Here we go through 10 crystals of space group Pm-3m, calculating the Young's modulus of one at a time with r2SCAN in GPAW 26.7.0, until one reaches 82.35 GPa within 5.00 GPa.

From earlier calculations, the candidates have the following mean nearest-neighbour distances.

| candidate | mean nearest-neighbour distance (Å) |
|---|---|
| As | 2.7060 |
| Ca3AsI3 | 3.1173 |
| Pb4Se3S | 3.0640 |
| Sn4Se3S | 2.9792 |
| CdNi3C | 2.0725 |
| Ca3MgSe4 | 2.9228 |
| BaSr3S4 | 3.0798 |
| NaLi3Br4 | 2.8183 |
| Sc3TlC | 2.4560 |
| Ca3AsCl3 | 2.8751 |

Earlier work on crystals of space group Pm-3m shows that their Young's moduli mostly fall as their mean nearest-neighbour distances grow, so the mean nearest-neighbour distance of a candidate is a fair guide to its Young's modulus. The first candidate is Pb4Se3S, and its Young's modulus comes out as 74.69 GPa. Too low, so we pick a smaller mean nearest-neighbour distance. For Sn4Se3S, with 2.9792 Å, we get 79.36 GPa. With 79.36 GPa, Sn4Se3S meets the target of 82.35 GPa, after two runs.